Memo: share of Ta replaced by Sb needed to reach a target formation energy for NaTaO3 (Pnma)

Question: at which share of Ta replaced by Sb does the formation energy of NaTaO3 (Pnma) reach −1.72 eV/atom, within 0.06 eV/atom? Calculations with SevenNet-0 in SevenNet are used to answer it. Only the following settings can be checked: 0, 25, 50, 75 and 100 %.

First, at 0 %: −2.69 eV/atom.

Too low at the extreme setting means every candidate left lies on one side of it. The next run uses 50 % and returns −2.15 eV/atom.

Drawing a straight line through the last two results puts the target near 90 %. At 100 %, the nearest setting available, the result is −1.59 eV/atom.

Between 50 % and 100 % the target is crossed. A run at 75 % gives −1.87 eV/atom.

Result of the search: no setting found. The target, −1.72 eV/atom, falls between the values for the neighbouring settings 75 % and 100 %, and neither is close enough. 100 % is nearer, at −1.59 eV/atom. Interpolating linearly, the target would be reached at about 88 %.